Tuning the volume per atom of Y2MgGe2 (P4/mbm) by share of Ge replaced by Sb

At what share of Ge replaced by Sb would the volume per atom of Y2MgGe2 (P4/mbm) reach 23.2 Å³, within 0.2 Å³? Calculations with PET-MAD-S 1.6 in UPET 0.3.1 were used to find out. Only a fixed set of settings was available for the simulations: 0, 25, 50, 75 and 100 %.

At 50 %, the starting point, the result was 24.5 Å³. That was too high, and a single run could not show which way to go, so a second run followed at 25 %. It gave 23.3 Å³. The value was within the tolerance of the target, which ended the search after two runs.